The question was which of 12 crystals of three elements comes to a band gap of 8.05 eV, within 0.20 eV. I calculated the band gap one candidate at a time with HSE06@PBE in GPAW 26.7.0. The geometries come from an earlier relaxation with PBEsol, not from these calculations.

I started from the known mean atomic mass of each candidate, listed in the table below.

```
candidate  structure  mean atomic mass (u)
Mg6Te5Se          Cm                 71.90
Au3SbS3          R3c                115.55
Rb2ClF        P4/mmm                 56.35
Ge2OF5          C2/m                 32.03
SiCO4           P6_3                 17.35
MgZn2O3           R3                 33.84
Na2MgCl4        Pbam                 30.30
In2HgSe4        Aem2                106.59
AlGa5As6        P31m                 68.76
Na3I2Br       P4/mmm                 67.11
Ga3AsP2           Cm                 57.67
Lu2H2C         I-4m2                 72.79
```

In earlier results for crystals of three elements, the ones with a higher mean atomic mass mostly have a smaller band gap, so I picked candidates with that in mind. The first candidate was Ga3AsP2, with a band gap of 2.05 eV. To bring the value up, the next candidate needed a lower mean atomic mass, so I took SiCO4 (17.35 u), which gave 8.04 eV. That matches 8.05 eV, so this crystal is the one the search was after.